At which biaxial strain in the (001) plane does the minimum direct gap of SrO2 (Cmcm) reach 4.830 eV, within 0.010 eV? We answer this with HSE06 calculations in VASP. These calculations start from structures relaxed with r2SCAN. Calculations are available only at -1, 0, +1 and +2 %.

We start at 0 % and obtain 4.793 eV. The value is too low. To learn which way to move, a second run at +1 % is made, giving 4.721 eV.

That step was in the wrong direction. A run on the opposite side, at -1 %, yields 4.859 eV. No available setting meets the tolerance. The target 4.830 eV falls between the results for -1 % and 0 %, of which -1 % comes closest at 4.859 eV, and a straight line between them reaches the target near -0.6 %.